The question is which pressure brings the lattice parameter c of CuRuWMo (Pmm2) to 4.6784 Å, within 0.0030 Å. Calculations with PBEsol in VASP answer it. The available settings are limited to 0, 2.5, 5, 7.5 and 10 GPa.

First run, at 0 GPa: 4.7095 Å.

The last result was too high. Given that pressure usually shortens the lattice parameters, 5 GPa is chosen next. It yields 4.6801 Å.

The result lies within tolerance. Total: two runs.